Objective: one of 12 crystals that contain oxygen with a band gap of 1.41 eV, to within 0.30 eV. Method: SCAN in GPAW, one candidate per run. All structures had been relaxed with r2SCAN+rVV10 prior to these calculations. The candidates and their known mean atomic mass:

```
candidate	structure	mean atomic mass (u)
SnO	rock salt	67.4
CO2	Pbcn	14.7
CO2	Pa-3	14.7
Ge3SnO6	R3	43.3
SnO	Cmce	67.4
SnPb3O6	R3	83.6
ScNbPb2O6	Pmm2	64.8
Si3SnO6	R3	29.9
LaNbPb2O6	Pmm2	74.2
NbPb2BiO6	Pmm2	81.2
CO2	Cmce	14.7
GeSnO2	P4mm	55.8
```

Earlier results for crystals that contain oxygen show that a higher mean atomic mass mostly accompanies a smaller band gap. This trend guides the choice of candidates.

Starting with CO2 (Pa-3), the band gap is 7.59 eV. This is above the target, so the next candidate has a higher mean atomic mass: LaNbPb2O6, with a mean atomic mass of 74.2 u. It gives 2.01 eV. A straight line through the last two results places the target at a mean atomic mass of about 80.6 u. The closest remaining candidate is NbPb2BiO6 (81.2 u), which gives 1.50 eV. With this result, the crystal matching the target of 1.41 eV is found.